The question to be answered is at which strain along [001] under uniaxial stress the minimum direct gap of SrTe (rock salt) reaches 3.87 eV, within 0.01 eV. It is answered by calculations with GLLB-SC in GPAW. Before the values were computed, the structures were relaxed with PBEsol. It is assumed that runs are possible at -3, -2, -1 and 0 % and at no other settings.

The first run, at -2 %, gives 3.93 eV. This is too high, and from a single run the direction of the next step cannot be known. A second run is therefore made at -3 %, giving 3.87 eV. The required value, 3.87 eV, is reproduced within the tolerance, and the search is concluded.